The question considered here is the biaxial strain in the (010) plane at which AlGa4In3As8 (Pm) attains a mean nearest-neighbour distance of 2.473 Å, with a tolerance of 0.002 Å. Calculations with PBEsol, carried out in VASP 6.6.1, are used to answer it. Calculations are available only at -1, 0, +1 and +2 %.

Initially, a run is made at 0 %. It returns 2.485 Å. Stretching a crystal usually moves its atoms apart, as is known. As the value so far is too high, the search continues with -1 %, which produces 2.472 Å.

This lies within the tolerance, and no further runs are required. Interpolated between the calculated points, exactly 2.473 Å would be attained at about -0.92 %.